At which biaxial strain in the (001) plane does the band gap of K2TiHgTe4 (I-42m) reach 1.393 eV, within 0.010 eV? Calculations with mBJ in VASP answer this question. All calculations use structures relaxed beforehand with PBE. Calculations can only be run at -4.5, -3, -1.5 and 0 %.

The first run, at 0 %, gives 1.533 eV.

Because the opening run already used the outermost setting and came out too high, the search could move in one direction only. The next run used -1.5 %, with the result 1.466 eV.

Drawing a straight line through the last two results puts the target near -3.1 %, so the next run is at -3 %. It gives 1.391 eV.

That is close enough to 1.393 eV, so the search stops after three runs.